In this example, the number of layers is sought at which the minimum direct gap of GeS (Pnma) reaches 1.55 eV, within 0.02 eV. The question is answered by calculations with rVV10 in VASP 6.6.1. The choice of settings is limited, since a run can be set up only at 1, 2, 3 and 4 layers.

To begin with, a calculation is made at 3 layers. It gives 1.50 eV. The result is too low, but with only one run it is not known which way the setting should be changed. A second run is therefore made at 1 layer, and 1.82 eV is obtained.

The target lies between the results at 1 layer and 3 layers, so the next run is made at 2 layers, between the two. It gives 1.56 eV. The required accuracy has been reached, and the search is finished with three runs.

For reference, every run made so far is given below, in order.

| layers | minimum direct gap (eV) |
|---|---|
| 3 | 1.50 |
| 1 | 1.82 |
| 2 | 1.56 |